The goal was to find, among 8 crystals of space group I4_132, a crystal with a volume per atom of 13.0 Å³, give or take 1.0 Å³. Candidates were calculated one by one with PBE in the unnamed plane-wave code.

The known mean atomic mass of the candidates is shown in the following table.

| candidate | mean atomic mass (u) |
|---|---|
| Ca2Ge3 | 59.6 |
| As | 74.9 |
| Sb | 121.8 |
| CuO | 39.8 |
| B | 10.8 |
| Rb2Ge3 | 77.8 |
| P | 31.0 |
| Mg2Ge3 | 53.3 |

Earlier results for crystals of space group I4_132 showed that those with a higher mean atomic mass mostly had a larger volume per atom, and this guided the choice.

The calculation for Sb, the first candidate, gave 66.3 Å³. That was too high, so the next candidate had a lower mean atomic mass: P, with 31.0 u. It gave 28.6 Å³. Since the value was above the target, B was tried next, with a lower mean atomic mass of 10.8 u. The result was 12.6 Å³. This was the crystal in question, since its value lay within the tolerance of the target.